## Target electron affinity within a set of films that contain selenium

The aim is to find which of 12 films that contain selenium has an electron affinity of 4.845 eV, to within 0.040 eV. The electron affinity is calculated for one candidate at a time with LDA in VASP. The crystal structures were relaxed beforehand with r2SCAN, a different method from the one used for the values here.

The band gap of each candidate is known from earlier calculations and is listed below.

\begin{tabular}{lrrr}
\hline
candidate & crystal structure & film & band gap (eV) \\
\hline
MgCdSe2(11-20) & R-3m & 7.9 Å & 0.5 \\
ThSeO(100) & P4/nmm & 8.0 Å & 1.7 \\
InAgSe2(110) & I-42d & 8.6 Å & 1.0 \\
CuGeAsSe(11-20) & R3m & 7.9 Å & 0.3 \\
Cd2TeSe(100) & Pmn2\_1 & 8.9 Å & 1.3 \\
ZnCd2Te2Se(010) & Imm2 & 6.6 Å & 1.0 \\
BeCd4Te3Se2(010) & Cm & 8.7 Å & 1.5 \\
LiGaSe2(110) & I-42d & 10.4 Å & 2.2 \\
Cd3Te2Se(010) & Imm2 & 20.2 Å & 0.7 \\
Ge2TeSe(010) & Cm & 4.0 Å & 0.8 \\
TlAgSe(010) & Pnma & 11.5 Å & 0.9 \\
Zn3Se2S(100) & Cmc2\_1 & 17.6 Å & 1.7 \\
\hline
\end{tabular}

Among films that contain selenium, a larger band gap has mostly gone with a smaller electron affinity in earlier results. This trend is used to choose which candidate to try.

1. Starting with Ge2TeSe(010) gives an electron affinity of 4.279 eV.
2. Since the result is below the target, CuGeAsSe(11-20) is chosen next for its smaller band gap of 0.3 eV. Its result is 4.952 eV.
3. A straight line through the two most recent results gives an estimated band gap of 0.4 eV for the target. MgCdSe2(11-20), whose band gap of 0.5 eV is the nearest available, gives 4.863 eV.

This is the crystal that was sought, and the search ends here.